We search for the biaxial strain in its plane at which the band gap of PtS2 (single layer) reaches 1.65 eV within 0.01 eV, computing each run with PBE+SOC in FLEUR MaX-R8.1. The structures come from a prior relaxation with PBEsol. The setup permits runs at 0, +1, +2 and +4 %. No intermediate or further settings enter the calculation.

The first run, at 0 %, gives 1.77 eV.

An extreme setting opens the search, and its result exceeds the target. The remaining candidates therefore all lie on one side. The protocol now runs +2 % and records 1.65 eV.

This lies within the tolerance, and the search ends after two runs.